Among 12 crystals that contain tungsten, we look for a minimum direct gap of 2.5 eV, within 0.1 eV. Calculations with HSEsol in VASP handle one candidate at a time. The crystal structures were relaxed beforehand with PBEsol. The following table lists the known mean atomic mass of each candidate:

| candidate | structure | mean atomic mass (u) |
|---|---|---|
| Li2WSnS6 | R3 | 50.88 |
| WSnO5 | Pmc2_1 | 54.65 |
| Sr2MgWO6 | I4/m | 47.94 |
| WO3 | ReO3 type | 57.96 |
| WGe3O8 | C2 | 44.14 |
| In6WO12 | R-3 | 56.04 |
| Mg2CrWO8 | Amm2 | 34.37 |
| ScCuW2O8 | P2 | 50.35 |
| AlCuW2O8 | P2 | 48.85 |
| W2MoSi6 | C222 | 70.24 |
| WMo2Si6 | C222 | 60.47 |
| Sr2MgWO6 | Fm-3m | 47.94 |

Past calculations on crystals that contain tungsten point to a trend. A higher mean atomic mass mostly comes with a smaller minimum direct gap. This guides the choice of candidates.

The first calculation is for WSnO5. It yields 4.0 eV. This is above the target. A candidate with a higher mean atomic mass should help, and WMo2Si6 has one, at 60.47 u. Its result is 1.1 eV. The last two results define a straight line. It reaches the target at a mean atomic mass of roughly 57.66 u. WO3, at 57.96 u, is the nearest candidate left, and it gives 2.5 eV. That makes this crystal the answer. It took three runs to find it.